**Screening crystals of space group P4/mmm for a target longitudinal speed of sound**

We want to find, among 11 crystals of space group P4/mmm, one whose longitudinal speed of sound is 3.83 km/s to within 0.10 km/s. Each candidate is calculated in turn with MACE-MPA-0 in MACE 0.3.16.

From previous calculations we already know the volume per atom of each candidate. These values are listed here.

| candidate | volume per atom (Å³) |
|---|---|
| HfTiC2 | 11.6 |
| Cu5Ag | 13.1 |
| Zr2BC | 14.0 |
| Al3Ag | 16.7 |
| TiRuPb2O6 | 12.7 |
| VMoC2 | 9.8 |
| YBi2ClO4 | 17.4 |
| Al2Fe6C | 11.0 |
| ZrHfC2 | 12.9 |
| Ba2NbBiO6 | 16.4 |
| In2CoNi | 15.4 |

Among crystals of space group P4/mmm, a larger volume per atom has mostly gone together with a lower longitudinal speed of sound in earlier results. We use this to choose the next candidate.

The first candidate is In2CoNi, and its longitudinal speed of sound comes out as 4.47 km/s.

The target lies below this value. The next crystal should have a larger volume per atom, and Ba2NbBiO6, at 16.4 Å³, is chosen. Its result is 5.02 km/s.

Contrary to the rule of thumb, Ba2NbBiO6 takes us further from the target, which shows that the volume per atom alone does not decide the outcome. We carry on from here. Because the result is too high, we choose YBi2ClO4 next, whose volume per atom of 17.4 Å³ is larger. Its value is 3.77 km/s.

This crystal meets the tolerance, and the search closes after three runs.